### Finding the biaxial strain in the (100) plane that gives ZrSnAs2I2 (P2/m) a chosen volume per atom

Using PBE+D3(BJ) in GPAW 26.7.0, we look for the biaxial strain in the (100) plane at which ZrSnAs2I2 (P2/m) has a volume per atom of 29.95 Å³, give or take 0.03 Å³. Calculations are available only at the following settings: 0, +1, +2 and +3 %.

The first run, at 0 %, gives 29.56 Å³. The current value is too low. Since stretching a crystal usually gives it more volume, the next setting has to lie on the side that corrects this, which is +2 %. It gives 29.96 Å³. With that, the target is reached within the tolerance and the workflow stops. Interpolating between the runs, the value would be exactly 29.95 Å³ at about +1.95 %.